I search 11 crystals of three elements for a minimum direct gap of 4.46 eV, within 0.09 eV. Each candidate gets its own revPBE calculation in ABINIT. For the structures, I rely on relaxations done with PBE before the present calculations. The mean atomic mass is known for all candidates, as listed below.

```
candidate                  mean atomic mass (u)
LiMgH3 (R3c)                                  7
BaZrO3 (cubic perovskite)                    55
AlGa2As3 (P3m1)                              65
CdCuF3 (P2/m)                                47
Sc3GaN4 (Pm)                                 33
HfSnO4 (P-4m2)                               60
CaCuF3 (P2/m)                                32
AlGa2N3 (P3m1)                               35
Si4SnC5 (R3m)                                29
MgZn2O3 (Cm)                                 34
HfGeO4 (P-4m2)                               53
```

The choice follows a trend from earlier results for crystals of three elements: a higher mean atomic mass mostly comes with a smaller minimum direct gap. The first candidate is AlGa2N3, with a minimum direct gap of 2.15 eV. Since the result lies below the target, I pick LiMgH3, whose mean atomic mass is lower at 7 u. It gives 4.47 eV. It falls within the tolerance, so this crystal is the one, found after two runs.